### Finding the biaxial strain in the (001) plane that gives MnPS3 (C2/m) a desired density

At which biaxial strain in the (001) plane does the density of MnPS3 (C2/m) come to 3.116 g/cm³, within a tolerance of 0.008 g/cm³? To answer this, a series of rev-vdW-DF2 calculations was run in VASP. Calculations are available only at -1.6, -0.8, 0, +0.8 and +1.6 %, so the answer can be given only in terms of these settings.

The first run, at +0.8 %, gives 2.997 g/cm³. The value obtained so far is too low, and since stretching a crystal usually lowers its density, the next run was placed at 0 %, which gave 3.035 g/cm³. Drawing a straight line through the two most recent runs places the target at roughly −1.71 %, so the next run is made at the nearest available setting, −1.6 %, and gives 3.114 g/cm³. With this value inside the tolerance, the search is complete, having taken three runs in total.